Finding a crystal with a set bulk modulus among crystals of space group Imm2 that contain oxygen

Among 13 crystals of space group Imm2 that contain oxygen, one with a bulk modulus of 200.87 GPa is sought. The tolerance is 5.00 GPa. Candidates are calculated one after another with MACE-MPA-0 in MACE.

The formation energy of each candidate is known from earlier calculations. The table lists these values.

```
candidate      formation energy (eV/atom)
Zr4Hf2TiNbO16                     -3.3940
K2La2Sb2O                         -1.3537
Zn6CuO7                           -1.4051
Zn3TeO2                           -1.0199
Zn4CuO5                           -1.3385
Zn3CdSn2O8                        -1.6131
Ge2N2O                            -0.6080
Zn3SeO2                           -1.1812
NaLaRu2O6                         -1.8394
MgZnAl2Ga2O8                      -2.5254
ZrSiGeSnO8                        -2.3421
Mg2SiH2O5                         -2.4233
ZrHfTiSiO8                        -3.1906
```

Within crystals of space group Imm2 that contain oxygen, the bulk modulus is mostly lower where the formation energy is higher. This rule from earlier results directs the search.

The search starts with Zn3CdSn2O8. The result is 134.79 GPa. The value is below the target. The next candidate should have a lower formation energy. MgZnAl2Ga2O8 has -2.5254 eV/atom, and it gives 174.63 GPa. A straight line through the last two results puts the target at a formation energy of about -3.1263 eV/atom. Among the remaining candidates, ZrHfTiSiO8 comes nearest, at -3.1906 eV/atom. It gives 196.45 GPa. The result matches the target of 200.87 GPa within the tolerance. The search ends with this crystal.